### Finding the right biaxial strain in the (11-20) plane for a target density of YAlPd (P-62m)

At what biaxial strain in the (11-20) plane is the density of YAlPd (P-62m) equal to 6.230 g/cm³, within 0.008 g/cm³? We settle this with PBE calculations in Quantum ESPRESSO 7.5. Keep in mind that the runs are limited to -3, -2, -1 and 0 %.

Starting at -1 %, we obtain 6.173 g/cm³. The current value is too low. From physics, stretching a crystal usually lowers its density, so the search moves on to -3 %. The result is 6.279 g/cm³. Going by a straight line through the two latest runs, the target sits at about -2.1 %. We run at -2 % and obtain 6.228 g/cm³. That is within the tolerance, so the search ends here after three runs.

The table below lists all the runs described above, in the order they were made.

| strain (%) | density (g/cm³) |
|---|---|
| -1 | 6.173 |
| -3 | 6.279 |
| -2 | 6.228 |